# Locating a crystal with a set band gap among crystals of space group C2/m

Among 8 crystals of space group C2/m, a band gap of 1.2 eV, within 0.1 eV, is sought. Each candidate is calculated in turn with rVV10 in Quantum ESPRESSO. Geometries come from a prior relaxation with r2SCAN+D3(BJ).

The candidates and their known mean atomic mass are as follows.

| candidate | mean atomic mass (u) |
|---|---|
| InSe | 96.9 |
| YCl3 | 48.8 |
| MoSeS | 69.0 |
| GaSe | 74.3 |
| AlSe | 53.0 |
| AlB3N4 | 14.4 |
| Zr2Sn3Se10 | 88.6 |
| NbS2Cl2 | 45.6 |

The choice is guided by earlier results for crystals of space group C2/m: a higher mean atomic mass usually comes with a smaller band gap.

The search starts with InSe, which gives 0.9 eV. The value falls short of the target, so the next candidate has a lower mean atomic mass. GaSe, at 74.3 u, gives 0.6 eV. The result for GaSe moved away from the target, against the rule of thumb, so mean atomic mass is not all that counts. Being below the target, this points to a lower mean atomic mass, so we try MoSeS at 69.0 u. It yields 0.8 eV. The last two results, joined by a straight line, suggest a mean atomic mass of about 58.4 u. The nearest candidate still available is AlSe at 53.0 u. It gives 1.2 eV. This is within the tolerance, and the search stops at this crystal after four runs.